Finding the biaxial strain in the (0001) plane that gives ZnCoSO (P3m1) the wanted density of states near the Fermi level

Our question is this: which biaxial strain in the (0001) plane brings the density of states near the Fermi level of ZnCoSO (P3m1) to 0.326 states/eV per atom, to within 0.008 states/eV per atom? To find out, we run calculations with PBE in CP2K. Before these calculations, the crystal structures had been relaxed with a different method, PBEsol. We can only run the calculations at the following settings: -2.4, -1.2, 0, +1.2 and +2.4 %. Values in between are not available.

For a start, we try +1.2 %, which gives 0.260 states/eV per atom. The result is too low, but a single run does not show which way to move. A second run at 0 % gives 0.310 states/eV per atom. We moved in the right direction, but not far enough yet. The next run is at −1.2 %, and it gives 0.351 states/eV per atom. Neither −1.2 % nor 0 % gets within the tolerance, even though the target of 0.326 states/eV per atom lies between their results and no setting lies between them. We take 0 % as the closest, with 0.310 states/eV per atom. For a rough idea, a straight line between the two results meets the target at about −0.5 %.